Which of 10 crystals of four elements has a transverse speed of sound of 4.4 km/s within 0.1 km/s? Candidates calculated in turn with r2SCAN using VASP 6.6.1.

Mean atomic mass is available for every candidate:

| candidate | structure | mean atomic mass (u) |
|---|---|---|
| SiGeSn2O8 | Pmmm | 39 |
| Ba2ZrPbO6 | P4/mmm | 67 |
| InBSbP | R3m | 70 |
| Ag6AsPSe8 | Pm | 87 |
| In2BAsP2 | I-4m2 | 63 |
| Ca6AuSiN2 | Fm-3m | 49 |
| Be6BiAsP2 | Fmm2 | 40 |
| Ba2InOsO6 | Fm-3m | 68 |
| Ca6SiSnN2 | Fm-3m | 42 |
| K2TaNbO6 | Fm-3m | 45 |

For crystals of four elements, earlier results give a trend: where the mean atomic mass is higher, the transverse speed of sound is mostly lower. The choice of candidates follows this.

Began with Ba2ZrPbO6, which gives 3.5 km/s. To bring the result up, Ca6AuSiN2 is calculated next, with a lower mean atomic mass of 49 u. It gives 3.3 km/s. Ca6AuSiN2 moved the result away from the target, against the rule of thumb. Mean atomic mass does not decide alone. Search continues. To bring the result up, SiGeSn2O8 is calculated next, with a lower mean atomic mass of 39 u. It gives 4.4 km/s. Accepted as the crystal looked for. Total: three runs.